For Ni3PdSi4 (Pm), we search for the biaxial strain in the (100) plane that yields a volume per atom of 13.15 Å³, allowing a deviation of 0.02 Å³. Each trial is a calculation with PBE in CP2K 2026.2. Runs can be made at -1, 0, +1 and +2 %, but not at values in between or beyond these.

We begin at -1 %, where the calculation yields 12.91 Å³. The result up to this point is too low. It is known that stretching a crystal usually gives it more volume, so the setting has to be shifted accordingly, and with +1 % the calculation gives 13.15 Å³. That is within the tolerance around the target of 13.15 Å³, which brings the search to an end.